Using ABINIT with PBEsol, we search for the shear strain between [001] and [110] at which Ta (bcc) has a Fermi velocity of 5.996 ×10⁵ m/s, to within 0.009 ×10⁵ m/s. Runs can be done at 0, +1.12, +2.25 and +3.38 %, but not at any setting in between or beyond.

A first calculation at +2.25 % yields 6.013 ×10⁵ m/s. The value is above the target, but one run alone cannot tell us which way to move. A second run at +1.12 % gives 6.046 ×10⁵ m/s. The step made things worse, so the next run is at +3.38 %, in the opposite direction, and gives 5.968 ×10⁵ m/s. The search ends without a match. The neighbouring settings +2.25 % and +3.38 % give results on either side of 5.996 ×10⁵ m/s, and neither falls within the tolerance. Closest is +2.25 %, at 6.013 ×10⁵ m/s. Drawing a straight line between them puts the target at roughly +2.7 %.

All runs from this study are collected in the following table, from first to last.

```
strain (%)  mean Fermi velocity (×10⁵ m/s)
2.25                                 6.013
1.12                                 6.046
3.38                                 5.968
```